# A worked search: the band gap of crystals of space group P-4m2

In this example we had 8 crystals of space group P-4m2 and wanted to find one with a band gap of 1.963 eV, within 0.060 eV. We calculated the band gap with RPBE in GPAW, one candidate at a time.

Earlier calculations had given us the volume per atom for each candidate. The table below lists them.

```
candidate	volume per atom (Å³)
Zn2SeS	22.6
Al2SbAs	27.3
Si3Sn	24.4
In2SbAs	33.8
ScNbO4	11.1
Ga2SbAs	27.7
B2SbAs	16.4
CdHgS2	27.6
```

Our choice was guided by earlier results for crystals of space group P-4m2. In those, a larger volume per atom had mostly come with a smaller band gap.

Our first calculation was for Zn2SeS, which gave 1.507 eV. The last value was too low, so we looked for a smaller volume per atom. With 16.4 Å³, B2SbAs fit, and it gave 0.891 eV. The calculation for B2SbAs moved away from the target. This went against the rule of thumb, so the volume per atom did not tell the whole story. The search continued. Since the value was too low, the next candidate needed a smaller volume per atom. We took ScNbO4 (11.1 Å³), which gave 1.936 eV. This crystal met the target of 1.963 eV within the tolerance, so we stopped.